The question here is which of 14 crystals that contain magnesium has a minimum direct gap of 3.870 eV, to within 0.100 eV. I calculated the minimum direct gap of the candidates one after another with SCAN, using GPAW 26.7.0. All calculations start from structures that I relaxed previously with PBE.

The table below gives the known mean atomic mass of every candidate.

```
candidate    structure  mean atomic mass (u)
Mg2GeSnO6           R3                  33.6
Mg2HgSe3         P-3m1                  81.0
MgO           P6_3/mmc                  20.2
Mg4TeSeS2         P3m1                  46.0
MgHg3S4           Amm2                  94.3
Mg2TeS            P3m1                  52.1
Mg3ZnO4           Cmmm                  25.3
MgZnSe2            R3m                  61.9
MgCd3Te2Se2       P3m1                  96.8
MgZn3Se2S2        P3m1                  55.3
SrMg2As2         P-3m1                  57.2
MgGeN2            P3m1                  31.2
MgZnSe2         P6_3mc                  61.9
MgZnO2             R3m                  30.4
```

I chose candidates using a trend seen in earlier results for crystals that contain magnesium: those with a higher mean atomic mass mostly have a smaller minimum direct gap.

My first calculation was for Mg2GeSnO6, giving 2.962 eV.

The value falls short of the target. I therefore chose a candidate with a lower mean atomic mass, namely MgO (20.2 u), and obtained 3.907 eV.

This agrees with 3.870 eV within the tolerance, so no further candidates needed to be examined.